At which biaxial strain in the (001) plane does the density of ZrTiSi2 (Pmc2_1) reach 4.92 g/cm³, within 0.01 g/cm³? Calculations with SevenNet-l3i5 in SevenNet answer this. The data set covers -2.4, -1.2, 0, +1.2 and +2.4 % and no other settings.

The search begins at 0 %, with a result of 4.90 g/cm³.
Because stretching a crystal usually lowers its density, a value that is too low calls for a move to -2.4 %. The run with -2.4 % gives 5.01 g/cm³.
The target lies between the results at -2.4 % and 0 %. So the next run is at -1.2 %, between them. It gives 4.96 g/cm³.
No setting meets the target. -1.2 % and 0 % are neighbours, and the target of 4.92 g/cm³ lies between their results. Neither result is within the tolerance. The closest is 0 %, with 4.90 g/cm³. A straight line between the two results reaches 4.92 g/cm³ at about -0.4 %.